Aim of this series: the pressure giving SrWO4 (I4_1/a) a maximum zone-centre phonon frequency without LO shift of 923.47 cm⁻¹ within 1.00 cm⁻¹, found from runs with PET-OMAD-S in UPET 0.3.1. Settings available for the runs: 0, 2, 4, 6 and 8 GPa. Nothing in between could be run.

The first run, at 2 GPa, gave 911.87 cm⁻¹.

Too low. With only one point the direction was not known, so a second run followed at 6 GPa, giving 923.30 cm⁻¹. That met the target within the tolerance. The search was closed after two runs.